# Search for a chosen band gap among crystals of space group I-42m

Which of 9 crystals of space group I-42m has a band gap of 1.08 eV, within 0.06 eV? The band gap is calculated for one candidate at a time, with HLE17 in VASP. Before the calculations, all structures were relaxed with r2SCAN. For all candidates, the mean atomic mass is known in advance. The values are as follows.

| candidate | mean atomic mass (u) |
|---|---|
| ZnBeSn2As4 | 76.44 |
| ZnBePb2As4 | 98.56 |
| Zn2AgBO4 | 39.18 |
| CdAg2GeSe4 | 89.58 |
| CdAg2SnSe4 | 95.34 |
| Mg2GaAgSe4 | 67.76 |
| CdAg2SiSe4 | 84.01 |
| Cu2ZnSnS4 | 54.93 |
| Mg2GaCuSe4 | 62.22 |

Earlier results for crystals of space group I-42m suggest a rule. A higher mean atomic mass mostly comes with a smaller band gap. Candidates were chosen with this in mind.

1. First, ZnBePb2As4 is tried. It gives a band gap of 0.00 eV.
2. The result is below the target. So the next candidate has a lower mean atomic mass: Mg2GaAgSe4, at 67.76 u. It gives 2.32 eV.
3. By a linear estimate, the target lies at a mean atomic mass of about 84.22 u. The nearest candidate left is CdAg2SiSe4 (84.01 u). It gives 1.19 eV.
4. From the last two results, a linear estimate gives a mean atomic mass of about 85.59 u. The next candidate is CdAg2GeSe4, with 89.58 u. It gives 0.66 eV.

Of the values computed in four runs, the one for CdAg2SiSe4 (1.19 eV) came closest. By those results and the search rule, the wanted crystal should have a mean atomic mass between 84.01 u and 89.58 u. No untried candidate falls there, so the search ends without a result.